This search goes through 10 crystals of space group Imm2 looking for a band gap of 1.03 eV (tolerance 0.09 eV). Each candidate is calculated on its own, using HSEsol in the unnamed code. All geometries had been relaxed with r2SCAN before this step.

The candidates with their known mean atomic mass:

```
candidate     mean atomic mass (u)
Cu2GeTeS2                       65
Mg2Zn2CdTe5                     93
Pd3Rh5W                        113
In3SbP2                         88
TaPd3Rh5                       113
Pd3Rh5Mo                       103
Mg2Zn2CdS5                      45
Y2Sc2Ga2InN7                    44
Ga5Sb3As2                       86
In3AsP2                         80
```

Earlier work on crystals of space group Imm2 suggests a rule of thumb: where the mean atomic mass is higher, the band gap is mostly smaller. We follow it here.

Run 1 is In3AsP2, and the band gap comes out as 0.88 eV. Below target. Next is Cu2GeTeS2, with a lower mean atomic mass (65 u). Result: 0.98 eV. That matches 1.03 eV within the tolerance, so this is our crystal.